A target transverse speed of sound among crystals of space group C2/m

The question is which of 8 crystals of space group C2/m reaches a transverse speed of sound of 3.44 km/s, to within 0.02 km/s. Each candidate is calculated in turn using MACE-MPA-0 in MACE.

Earlier calculations give the following values of volume per atom for the candidates.

```
candidate   volume per atom (Å³)
Zr2HfWS8                   21.97
NbW6                       16.31
ZrSi3Ge2N8                 10.04
CoNi3                      10.96
W2Mo5                      15.78
Sr4TiSnO8                  14.62
Zn3CoF8                    12.30
Ru3PbO8                    11.95
```

The choice was guided by earlier results for crystals of space group C2/m, among which those with a larger volume per atom mostly have a lower transverse speed of sound.

We start with Zr2HfWS8, which gives a transverse speed of sound of 2.20 km/s. Because this is too low, we move to a smaller volume per atom and calculate NbW6, whose volume per atom is 16.31 Å³. This gives 2.82 km/s. A straight line through the last two results suggests a volume per atom near 10.65 Å³. Of those remaining, CoNi3 (10.96 Å³) is closest, and it gives 3.44 km/s. CoNi3 meets the target with 3.44 km/s, after three runs.